**Finding the biaxial strain in the (100) plane that gives Mg2AlCuSe4 (I-42m) a chosen mean nearest-neighbour distance**

Let's find the biaxial strain in the (100) plane at which the mean nearest-neighbour distance of Mg2AlCuSe4 (I-42m) hits 2.4406 Å, within 0.0010 Å. We use the unnamed code with PBEsol for each run. Keep in mind that runs are possible only at -3, -1.5, 0, +1.5 and +3 %, and at no other setting.

Starting at −3 %, we get 2.4330 Å. The result is too low. It helps to recall that stretching a crystal usually moves its atoms apart. Following that, we try 0 %, which gives 2.4471 Å. If we draw a straight line through the last two points, it hits the target near −1.4 %. So we run at −1.5 %, the closest available setting, and get 2.4399 Å. This result is close enough to the target of 2.4406 Å, which ends the search.